We want to find the biaxial strain in the (0001) plane at which Mn3Al3IrSn (P-6m2) has a mean nearest-neighbour distance of 2.617 Å, within 0.002 Å. The runs are done with PBE in GPAW. Keep in mind that calculations are available only at -2.4, -1.6, -0.8 and 0 %, so the answer has to be one of these settings.

We start at 0 % and obtain 2.647 Å.
So far the result is too high. Recall that stretching a crystal usually moves its atoms apart. Following that, we try -0.8 % next and obtain 2.633 Å.
A linear estimate from the last two points puts the target near -1.71 %. We take the closest setting, -1.6 %, and obtain 2.617 Å.
The target is met within the tolerance, and the search is complete.